### Effect of share of Hf replaced by Zr on the mean nearest-neighbour distance of HfWN2 (P-6)

Calculations with BEEF-vdW in VASP 6.6.1 locate the share of Hf replaced by Zr that brings the mean nearest-neighbour distance of HfWN2 (P-6) to 2.1019 Å, within 0.0004 Å. The computed data cover only the settings 0, 33.3, 66.7 and 100 %.

The search starts at 100 %, with 2.1103 Å.
Since the result at the extreme setting was already too high, the search continues on the one remaining side with 66.7 %, which gives 2.1076 Å.
A further step, to 0 %, yields 2.1021 Å.
This meets the target within the tolerance and concludes the search.

The table below gives every run in sequence.

```
share replaced (%)  mean nearest-neighbour distance (Å)
100                                              2.1103
66.7                                             2.1076
0                                                2.1021
```